The shear modulus of 12 crystals of space group Cmmm that contain nitrogen is calculated one by one with PET-MAD-S 1.6 (UPET) until one reaches 128.73 GPa within 3.00 GPa. Candidates with their mean nearest-neighbour distance, as calculated before:

\begin{tabular}{lr}
\hline
candidate & mean nearest-neighbour distance (Å) \\
\hline
Nb2V2CN3 & 2.11 \\
YSc4InN6 & 2.22 \\
Zr2TiNbN4 & 2.21 \\
HfTa2NbN4 & 2.21 \\
Ti3CN2 & 2.13 \\
Sc7InN8 & 2.23 \\
NbNF & 2.05 \\
ZrHf5C2N4 & 2.26 \\
Si4CN3 & 2.06 \\
Ti2NbVN4 & 2.10 \\
ZrTi2NbN4 & 2.19 \\
Zr3HfC2N2 & 2.31 \\
\hline
\end{tabular}

Among crystals of space group Cmmm that contain nitrogen, those with a larger mean nearest-neighbour distance have mostly had a higher shear modulus in earlier results, so the search uses mean nearest-neighbour distance as a guide.

The first candidate, Zr3HfC2N2, gives 158.37 GPa. Too high, so the search moves to a smaller mean nearest-neighbour distance. YSc4InN6, with 2.22 Å, gives 136.48 GPa. A line through the last two points gives mean nearest-neighbour distance near 2.19 Å. ZrTi2NbN4, at 2.19 Å, is nearest. Result 128.68 GPa. This crystal fits. No further candidates checked.